## Locating a crystal with a given band gap among crystals of space group P3m1

Among 11 crystals of space group P3m1, which one has a band gap of 2.327 eV, to within 0.100 eV? Each candidate is calculated in turn with PBE+D3(BJ), using ABINIT. Structural relaxation was done beforehand, with PBEsol. The mean atomic mass needs no calculation, as it is known for all candidates. It is shown in the table below.

| candidate | mean atomic mass (u) |
|---|---|
| Ga3AlN4 | 36.52 |
| Mg2HgTe2Se | 97.23 |
| MgCd5Se6 | 88.35 |
| Zn2HgTe2Se | 110.92 |
| GaAl3N4 | 25.84 |
| MgCd5S6 | 64.89 |
| MgCd5Te6 | 112.66 |
| GaInSb2 | 107.02 |
| HgCdTe2 | 142.05 |
| Cd2HgSe3 | 110.39 |
| AlGa3In2P6 | 54.30 |

Earlier results for crystals of space group P3m1 show that those with a higher mean atomic mass mostly have a smaller band gap, and we use this to guide the choice.

1. The first candidate is HgCdTe2, whose band gap comes out at 0.000 eV.
2. The result is below the target, so we move to a crystal with a lower mean atomic mass. We choose MgCd5S6 (64.89 u), which gives 1.407 eV.
3. The value lies below the target, and the next choice is therefore Ga3AlN4, with a lower mean atomic mass of 36.52 u. Its result is 2.385 eV.

That is within the tolerance, so the search ends here after three runs.